### Target lattice parameter b of NiPt3Si3Ge (Pm): determination of the required pressure

The pressure at which the lattice parameter b of NiPt3Si3Ge (Pm) reaches 3.50 Å within 0.01 Å is sought. It is determined by SevenNet-l3i5 calculations with SevenNet. Runs are restricted to 0, 4, 8 and 16 GPa, and no other settings can be used.

The first run, at 0 GPa, gives 3.60 Å. It is known that pressure usually shortens the lattice parameters. With the current value too high, 4 GPa was therefore chosen next, and 3.56 Å was obtained.

Linear estimation from the last two runs gives about 10.0 GPa. The run is made at 8 GPa, the closest available, with the result 3.54 Å. A straight line through the last two runs reaches the target at about 16.0 GPa. The nearest available setting is 16 GPa, which gives 3.50 Å. The target of 3.50 Å is thus met within the tolerance, and the search is concluded after four runs.